Search for a specific minimum direct gap among crystals that contain chlorine

Which of the 15 crystals that contain chlorine has a minimum direct gap within 0.10 eV of 1.58 eV? I calculated the candidates in turn with PBE+D3(BJ), using GPAW 26.7.0. Earlier calculations provide the formation energy for every candidate, as shown in the following table.

```
candidate	structure	formation energy (eV/atom)
LaVAs2Cl2	Pm	-0.871
Ti2Cd2P3Cl3	C2/m	-0.655
CuBiSbCl	P3m1	-0.132
InAgCl4	C2/m	-0.981
ZnCdCl4	P2/m	-1.194
AlCuCl4	Cmmm	-1.153
ScNbCl8	P2	-1.689
Cu2SiP2Cl2	Fmm2	-0.191
Zr2BrN2Cl	Pmm2	-1.845
AlAgCl4	C2/m	-1.216
ScTaCl8	P2	-1.736
VInN2Cl2	Cm	-0.566
ZrHfCl8	P-1	-1.955
YInTe2Cl2	Pc	-1.282
YScCl6	R3	-2.363
```

The choice of the next candidate is guided by earlier results for crystals that contain chlorine, in which a higher formation energy mostly coincided with a smaller minimum direct gap. The calculation for VInN2Cl2, the first candidate, gives 1.45 eV. The value is too low. Moving to a lower formation energy, the next candidate was LaVAs2Cl2, with −0.871 eV/atom, and it gave 0.66 eV. The rule of thumb failed for LaVAs2Cl2, whose result lies further from the target. Clearly the formation energy is not the only influence. Since the result is below the target, I chose a crystal with a lower formation energy, namely YInTe2Cl2 (−1.282 eV/atom), which gave 1.64 eV. The target is met by YInTe2Cl2, with 1.64 eV. In total, three runs were needed.